The biaxial strain in the (0001) plane at which the density of Al10WMo (P312) comes to 5.17 g/cm³, within 0.02 g/cm³, is sought. Calculations were performed with PBEsol in GPAW 26.7.0. No settings other than -2, -1, 0, +1 and +2 % were considered in the calculations.

A first run is made at +2 %. It gives 4.85 g/cm³. The next run used 0 %, which gave 5.00 g/cm³. This setting was chosen on the side indicated by physics, since stretching a crystal usually lowers its density and the preceding value was too low. A straight line through the last two runs reaches the target at about −2.3 %. The nearest available setting is −2 %, which gives 5.17 g/cm³. The target 5.17 g/cm³ is thereby reached within the tolerance, and no further runs were made.

In the table below, the runs described above are given in chronological order.

```
strain (%)  density (g/cm³)
2                      4.85
0                      5.00
−2                     5.17
```